A search over the share of P replaced by Sb for the band gap of GaP (zinc blende)

Using G0W0@r2SCAN as run in VASP 6.6.1, calculations are performed for GaP (zinc blende) at several values of the share of P replaced by Sb until its band gap lies within 0.02 eV of 0.91 eV. Structural relaxation had been carried out with HSE06 before the properties were calculated. The calculations are possible at the settings 0, 25, 50 and 100 % and at no others.

The initial run is made at 25 % and gives 1.16 eV. This is too high, and a single run does not show which way the setting should move, so a second run is made at 100 %. It gives 0.86 eV. The target is enclosed by the runs at 25 % and 100 %. A calculation at 50 %, which lies between them, gives 0.90 eV. This run, at 50 %, reaches the target with 0.90 eV, and the search concludes after three runs. Between the runs, an interpolation places the exact value of 0.91 eV at about 49.0 %.